The aim was to find the strain along [1-100] under uniaxial stress at which the band gap of AlGa4In3Se8 (P3m1) reached 0.51 eV, within 0.02 eV. This was determined by calculations with PBE+D3(BJ) in GPAW 26.7.0. No settings other than -1, 0, +1 and +2 % could be used for the runs.

The first run, at +1 %, gave 0.56 eV.

This was higher than the target. A single result did not show in which direction to move, so the calculation was repeated at 0 %, which gave 0.64 eV.

From a linear estimate based on the last two runs, the target was expected at about +1.6 %. The next run, at +2 %, gave 0.48 eV.

The target of 0.51 eV lay between the results for the neighbouring settings +1 % and +2 %, but neither came within the tolerance. The closer of the two was +2 %, with 0.48 eV. A straight-line interpolation between the two results placed the target at about +1.6 %.